Using VASP 6.6.1 with PBEsol, we look for the biaxial strain in the (100) plane at which the density of TaWO5 (Amm2) comes to 7.602 g/cm³, to within 0.030 g/cm³. Runs are possible only at 0, +1.5, +3 and +4.5 %.

At 0 %, the first run gives 7.808 g/cm³. Next is +1.5 %, chosen because stretching a crystal usually lowers its density and the value so far is too high. It gives 7.592 g/cm³. This falls within the tolerance, so the search for 7.602 g/cm³ ends with two runs. Between the runs, an interpolation places exactly 7.602 g/cm³ at about +1.43 %.